My target is a density of 3.526 g/cm³ for BAsO4 (I-4), with a tolerance of 0.007 g/cm³. I vary the biaxial strain in the (110) plane and calculate each setting with PBEsol in VASP. For this question I am limited to the settings 0, +1, +2 and +3 %, and I cannot place runs between them.

I started at +3 %, which gives 3.430 g/cm³. The value so far was too low. Since stretching a crystal usually lowers its density, I moved to +2 %, on the side this points to, and obtained 3.476 g/cm³. On a linear estimate through the last two runs, the target lies at about +0.9 %. I used +1 %, the nearest available, and obtained 3.522 g/cm³. This meets the target within the tolerance, so I concluded the search after three runs.